## Picking one crystal from films with (110) faces by its ionisation energy

This search goes through 12 films with (110) faces, one at a time, until one shows an ionisation energy of 6.70 eV within 0.10 eV. Method: PBEsol in the unnamed plane-wave code. Known mean nearest-neighbour distance of the candidates, taken from earlier calculations:

```json
[
  {"candidate": "Mg3ZnO4(110)", "crystal structure": "–", "film": "12 Å, Zn at the surface", "mean nearest-neighbour distance (Å)": 2.06},
  {"candidate": "NbBiO4(110)", "crystal structure": "Cmc2_1", "film": "7.6 Å", "mean nearest-neighbour distance (Å)": 1.97},
  {"candidate": "ZnTe(110)", "crystal structure": "zinc blende", "film": "8.6 Å", "mean nearest-neighbour distance (Å)": 2.58},
  {"candidate": "AgGaS2(110)", "crystal structure": "I-42d", "film": "18.0 Å", "mean nearest-neighbour distance (Å)": 2.32},
  {"candidate": "Cs2SiF6(110)", "crystal structure": "Fm-3m", "film": "12.5 Å", "mean nearest-neighbour distance (Å)": 2.00},
  {"candidate": "Cs2PtBr6(110)", "crystal structure": "Fm-3m", "film": "15.0 Å", "mean nearest-neighbour distance (Å)": 2.74},
  {"candidate": "Pb5Te4Se(110)", "crystal structure": "I4/mmm", "film": "6.4 Å", "mean nearest-neighbour distance (Å)": 2.97},
  {"candidate": "HfPtSn2Te8(110)", "crystal structure": "–", "film": "11 Å, Hf at the surface", "mean nearest-neighbour distance (Å)": 2.75},
  {"candidate": "BeTe(110)", "crystal structure": "zinc blende", "film": "13.9 Å", "mean nearest-neighbour distance (Å)": 2.40},
  {"candidate": "HfNF(110)", "crystal structure": "half-Heusler", "film": "5.4 Å", "mean nearest-neighbour distance (Å)": 2.15},
  {"candidate": "In2PN(110)", "crystal structure": "Pmc2_1", "film": "13.3 Å", "mean nearest-neighbour distance (Å)": 2.22},
  {"candidate": "YPO4(110)", "crystal structure": "I4_1/amd", "film": "9.7 Å", "mean nearest-neighbour distance (Å)": 1.67}
]
```

Earlier results for films with (110) faces show that those with a larger mean nearest-neighbour distance mostly have a lower ionisation energy. This guides the choice.

The first candidate is Cs2PtBr6(110). Its ionisation energy comes out as 6.35 eV. To raise the result, the next crystal has a smaller mean nearest-neighbour distance: ZnTe(110), at 2.58 Å. Its calculation gives 5.18 eV. Against the rule of thumb, ZnTe(110) moved the result away from the target. So the mean nearest-neighbour distance is not the only factor. Searching on. Since the value is too low, Mg3ZnO4(110) is tried next for its smaller mean nearest-neighbour distance of 2.06 Å. It gives 5.77 eV. That is below the target, so the next candidate should have a smaller mean nearest-neighbour distance: YPO4(110), whose mean nearest-neighbour distance is 1.67 Å. It gives 7.42 eV. The last two results give a linear estimate of about 1.84 Å for the mean nearest-neighbour distance. Among the remaining crystals NbBiO4(110) is closest, at 1.97 Å. It gives 6.71 eV. Close enough to 6.70 eV, so this crystal is the one looked for.